In this protocol the density of states near the Fermi level of 9 films that contain tantalum is calculated one crystal after the other with PBEsol in VASP 6.6.1 until one of them reaches 1.2 states/eV per atom within 0.1 states/eV per atom. The table below gives, for each candidate, the mean nearest-neighbour distance obtained in earlier calculations.

<table>
<tr><th>candidate</th><th>crystal structure</th><th>film</th><th>mean nearest-neighbour distance (Å)</th></tr>
<tr><td>TaRu(11-20)</td><td>R-3m</td><td>7.3 Å</td><td>2.63</td></tr>
<tr><td>Ta2N(110)</td><td>I4_1/amd</td><td>4.6 Å</td><td>2.02</td></tr>
<tr><td>ScTaB2(100)</td><td>Pmn2_1</td><td>9.4 Å</td><td>2.07</td></tr>
<tr><td>TaVO4(100)</td><td>Cmmm</td><td>6.6 Å</td><td>1.88</td></tr>
<tr><td>TaCu(10-10)</td><td>R-3m</td><td>6.4 Å</td><td>2.60</td></tr>
<tr><td>ZrTaIr2Si2(100)</td><td>Pmn2_1</td><td>7.7 Å</td><td>2.45</td></tr>
<tr><td>TaVC2(110)</td><td>P4/mmm</td><td>10.8 Å</td><td>2.09</td></tr>
<tr><td>Ta2CN(11-20)</td><td>P3m1</td><td>4.8 Å</td><td>2.01</td></tr>
<tr><td>Ta2W5Si5Ge3(100)</td><td>–</td><td>8 Å, Ta at the surface</td><td>2.59</td></tr>
</table>

In earlier results for films that contain tantalum, those with a larger mean nearest-neighbour distance have mostly shown a higher density of states near the Fermi level too, and the selection of candidates relies on this. For ZrTaIr2Si2(100), with which the search opens, the result is 0.7 states/eV per atom. The result is below the target, so we continue with TaRu(11-20), a candidate with a larger mean nearest-neighbour distance (2.63 Å), and obtain 1.2 states/eV per atom. This lies within the tolerance around the target of 1.2 states/eV per atom, so this crystal is the one sought, found after two runs.